The aim is a density of 8.970 g/cm³ for W3MoTe3Se5 (P3m1), within 0.010 g/cm³, by changing the biaxial strain in the (0001) plane. Each setting was calculated with rev-vdW-DF2, using Quantum ESPRESSO. Keep in mind that we can only run the calculations at -1.5, -1, -0.5 and 0 %, so the answer has to be one of those settings.

I started at -1.5 %, which gives 9.004 g/cm³. The current result is too high, and stretching a crystal usually lowers its density. Putting those two together, the next setting to try was -0.5 %. It gave 8.869 g/cm³. With the target somewhere between -1.5 % and -0.5 %, the obvious next setting is -1 %. The result is 8.938 g/cm³. Neither -1.5 % nor -1 % gives a value within the tolerance, although the target of 8.970 g/cm³ lies between their results and they are adjacent settings. The closest is -1 %, with 8.938 g/cm³. A linear estimate places the target at about -1.24 %.